Matching the electron affinity of GeSn (zinc blende) to a target by changing the thickness of a hydrogen-capped film with (110) faces

We search for the thickness of a hydrogen-capped film with (110) faces that brings the electron affinity of GeSn (zinc blende) to 4.113 eV ± 0.030 eV. All runs use PBEsol in VASP. The crystal structures were relaxed beforehand with PBE. The available settings are 4.4, 6.6, 8.8 and 11 Å. No other settings can be run.

At 4.4 Å, the first run gives 3.530 eV.

The search started at an end of the range. That result is too low. The remaining settings all lie on one side. We run 8.8 Å next and obtain 3.944 eV.

The last step went the right way but not far enough. The next run is at 11 Å. It gives 4.129 eV.

The result meets the target of 4.113 eV within the tolerance. The search ends after three runs.